I have 9 crystals that contain zinc to choose from, and I want one with a volume per atom of 11.34 Å³ within 0.30 Å³. I compute the volume per atom for one candidate at a time, with PBE+U in VASP 6.6.1.

Here is the mean atomic mass of every candidate, known in advance.

```
candidate,mean atomic mass (u)
MnZn7Co2O10 (P3m1),39.52
Gd2ZnSb2 (Ibam),124.68
ZnCr3Co2O8 (R-3m),33.37
V4ZnCoO8 (I-4),32.58
Mg2ZnCo2O5 (P1),31.19
EuZn8Cd3 (I4_1/amd),84.35
Gd3Zn8Rh3 (Immm),93.11
Zn3CrFe8O16 (C222),33.96
Eu3Zn4Co5Ni3 (P6_3mc),79.21
```

Earlier results for crystals that contain zinc indicate that the volume per atom tends to be larger when the mean atomic mass is higher, so I chose candidates with this in mind.

First I calculated Gd2ZnSb2, and the volume per atom is 27.27 Å³. The value is above the target. I therefore chose Mg2ZnCo2O5, with its lower mean atomic mass of 31.19 u, and got 9.80 Å³. From a linear estimate over the last two runs, the mean atomic mass should be about 39.43 u. The closest remaining candidate is MnZn7Co2O10 at 39.52 u, which gives 12.57 Å³. A straight line through the last two results puts the target at a mean atomic mass of about 35.82 u. Of the remaining candidates, Zn3CrFe8O16 comes nearest (33.96 u), and it gives 11.20 Å³. I therefore ended the search here, since this is the crystal I set out to find.